I looked for a crystal among 12 point defects in crystals that contain aluminium with a substitution energy of 1.085 eV, give or take 0.080 eV. Each candidate was calculated in turn with PBEsol in VASP. Earlier calculations already give the distance to the site's neighbours for all candidates. Here they are:

| candidate | crystal structure | defect | mean distance to neighbours (Å) |
|---|---|---|---|
| GaAlP2 | P3m1 | Zn-doped, cell of 36 atoms | 2.3401 |
| ZrAlWC | P-6m2 | Nb-doped, cell of 32 atoms | 2.1776 |
| AlCoCu | half-Heusler | Cd-doped, cell of 24 atoms | 2.4516 |
| ScAl2GaO6 | R3 | In-doped, cell of 40 atoms | 2.1561 |
| MgAl2S4 | Pnma | Ge-doped, cell of 28 atoms | 2.3633 |
| Al5Cd2 | I4/mmm | Ga-doped, cell of 35 atoms | 2.9483 |
| AlGa2AsN2 | P3m1 | Cd-doped, cell of 24 atoms | 2.2477 |
| Al4RhRu3 | Im-3m | Pt-doped, cell of 32 atoms | 2.6098 |
| AlIn2SbP2 | P3m1 | Te-doped, cell of 24 atoms | 2.8241 |
| LaAl2Ge2 | P-3m1 | Cd-doped, cell of 30 atoms | 2.6751 |
| YScAl2N4 | R-3m | S-doped, cell of 32 atoms | 2.4110 |
| Mg2Al5 | I4/mmm | Ag-doped, cell of 35 atoms | 2.9175 |

In earlier results for point defects in crystals that contain aluminium, the substitution energy is mostly lower when the distance to the site's neighbours is larger. This trend guides the choice. First candidate: Ga-doped Al5Cd2, with −0.198 eV. Below the target, so I went to a smaller distance to the site's neighbours. Pt-doped Al4RhRu3 (2.6098 Å) gives −0.345 eV. Pt-doped Al4RhRu3 did not follow the rule of thumb and moved away from the target, so distance to the site's neighbours alone does not decide it. The search goes on. To bring the value up I chose Nb-doped ZrAlWC, with a smaller distance to the site's neighbours (2.1776 Å). It gives 0.202 eV. Too low. I moved to In-doped ScAl2GaO6, whose distance to the site's neighbours is smaller at 2.1561 Å, and got 1.055 eV. This is the crystal I was looking for, so the search ends here.